The aim is to find, among 10 crystals that contain vanadium, a crystal whose formation energy is -1.320 eV/atom within 0.060 eV/atom. We use PBEsol in SIESTA 5.4.2 and calculate one candidate at a time.

Each candidate's mean atomic mass is available in advance, as listed below.

| candidate | structure | mean atomic mass (u) |
|---|---|---|
| VWMo2Si8 | I-4m2 | 54.3 |
| VCo2NiSi2 | Pmn2_1 | 47.3 |
| V2O5 | I4/mmm | 26.0 |
| TiVMo2N4 | P-6m2 | 43.3 |
| V2S5 | I4/mmm | 37.5 |
| Ti6VSiC4 | P-6m2 | 34.5 |
| ScVHg | I4mm | 98.8 |
| LiVSO | R3m | 26.5 |
| V2SeO2 | I4/mmm | 42.6 |
| NbV2Al | Ama2 | 55.4 |

In earlier results for crystals that contain vanadium, a higher mean atomic mass usually came with a higher formation energy. The search makes use of this. We start with V2O5, which gives -2.289 eV/atom. Since the value is too low, we move to VWMo2Si8, which has a higher mean atomic mass (54.3 u). The result is -0.547 eV/atom. Linear estimation from the last two results points to a mean atomic mass of about 41.7 u. Next is V2SeO2, closest at 42.6 u, giving -1.725 eV/atom. A linear estimate from the last two results places the target near a mean atomic mass of 46.6 u. The closest remaining candidate is VCo2NiSi2, with 47.3 u. It gives -0.539 eV/atom. A straight line through the last two results puts the target at a mean atomic mass of about 44.2 u. Of the crystals left, TiVMo2N4 comes nearest, at 43.3 u, and gives -1.360 eV/atom. The search ends here, since this crystal is the one sought.